**Selection of films with (001) faces that contain oxygen by surface energy**

MACE-MPA-0 calculations in MACE 0.3.16 are used to find, among 15 films with (001) faces that contain oxygen, one with a surface energy of 1.31 J/m². A result within 0.05 J/m² counts as a match. Candidates are calculated one by one.

The mean nearest-neighbour distances of the candidates come from earlier calculations. They are as follows.

```
candidate     crystal structure    film  mean nearest-neighbour distance (Å)
HfO2(001)                P2_1/c   5.2 Å                               1.9844
MgTa2O6(001)           P4_2/mnm  13.8 Å                               1.9415
HfGeO4(001)              I4_1/a   8.0 Å                               1.8506
SnO2(001)                rutile   6.4 Å                               2.0073
AlGaO3(001)                C2/m  11.2 Å                               1.8309
Sr2CuO3(001)               Immm  19.1 Å                               2.1558
ZnSiO3(001)                C2/m   5.5 Å                               1.7850
LuScO3(001)                C2/m   5.9 Å                               2.0931
Ba2CuO3(001)               Immm  19.4 Å                               2.2149
Ta2O5(001)                 C2/m  10.3 Å                               1.9144
SiO2(001)              P4_32_12   4.6 Å                               1.5842
AlInO3(001)                C2/m  11.7 Å                               1.8496
Ca2CuO3(001)               Immm   6.0 Å                               2.1024
NaLaO2(001)            I4_1/amd   8.5 Å                               2.3992
ScNbO4(001)                P2/c  10.1 Å                               1.9446
```

Earlier results for films with (001) faces that contain oxygen show that a larger mean nearest-neighbour distance mostly goes with a lower surface energy. This guides the choice of candidates.

The search starts with HfO2(001). The result is 0.98 J/m². Below the target. The search turns to HfGeO4(001), whose mean nearest-neighbour distance is 1.8506 Å, a smaller value. Its result is 0.89 J/m². HfGeO4(001) did not behave as the rule of thumb expects. Its result went further from the target. So the mean nearest-neighbour distance alone does not decide. Since the value is too low, a smaller mean nearest-neighbour distance is needed. SiO2(001) has 1.5842 Å and gives 1.29 J/m². That is close enough to 1.31 J/m². This crystal is the one looked for.